Lattice parameter b of CaAs3 (C2/m) as a function of share of As replaced by P

At which share of As replaced by P does the lattice parameter b of CaAs3 (C2/m) reach 7.26 Å, within 0.02 Å? Calculations with PET-OMAD-S in UPET are used to find out. The available settings are limited to 0, 16.7, 66.7, 83.3 and 100 %.

First up is 100 %, giving 7.10 Å. Run one used an extreme setting, and its value was too low. That leaves settings on one side only, and 83.3 % comes next, giving 7.19 Å. A linear estimate from the last two runs points to about 70 %. The closest setting we can use is 66.7 %, and it gives 7.26 Å. This result is within tolerance, and the search is done.